### Finding a crystal with a given density among crystals that contain hafnium

Using r2SCAN in the unnamed code, we calculate the density of 12 crystals that contain hafnium one at a time until we find one that reaches 8.1 g/cm³ within 0.3 g/cm³.

The table below lists the mean atomic mass of every candidate, which is known in advance.

```
candidate,structure,mean atomic mass (u)
HfTe2,Fd-3m,144.56
Zr2HfC2N,P3m1,66.49
ZrHf2SnO8,R3m,57.91
HfNb3CN3,Amm2,63.91
HfSnO4,Pmma,60.20
Hf4TiC2N3,R3m,82.79
ZrHfTi2Si4,Pm,59.72
Hf3TaSiGe,Aem2,136.19
Mg4HfSiO8,F-43m,30.84
HfTiV2Zn12,I4/mmm,69.55
Zr4Hf2Ni3Pt3Ge6,P-4m2,106.61
ZrHfTi2MoN5,Cm,53.14
```

Among crystals that contain hafnium, a higher mean atomic mass has mostly gone together with a higher density in earlier results. We use this trend to decide which candidate to try next.

For the first candidate, Mg4HfSiO8, the density comes to 4.9 g/cm³. As the last result is too low, we pick Hf4TiC2N3, whose mean atomic mass of 82.79 u is higher, and find 11.9 g/cm³. A straight line through the last two results puts the target at a mean atomic mass of about 54.59 u. Of the crystals left, ZrHfTi2MoN5 comes nearest, with 53.14 u, and it gives 8.3 g/cm³. With this result inside the tolerance, we have found the crystal we were looking for.